At which biaxial strain in the (001) plane does the Fermi velocity of AlCo (CsCl type) reach 3.08 ×10⁵ m/s, within 0.01 ×10⁵ m/s? We answer this with PBEsol calculations in the unnamed plane-wave code. We can run the calculations only at -1.6, -0.8, 0, +0.8 and +1.6 %.

At -0.8 %, the first calculation yields 3.24 ×10⁵ m/s.
Since the value is too high and one point gives no direction, we add a run at -1.6 %, which yields 3.28 ×10⁵ m/s.
From the last two runs, a linear estimate gives about +2.40 %. The nearest setting we can use is +1.6 %, and it gives 3.08 ×10⁵ m/s.
That is close enough to the target of 3.08 ×10⁵ m/s, and the search ends.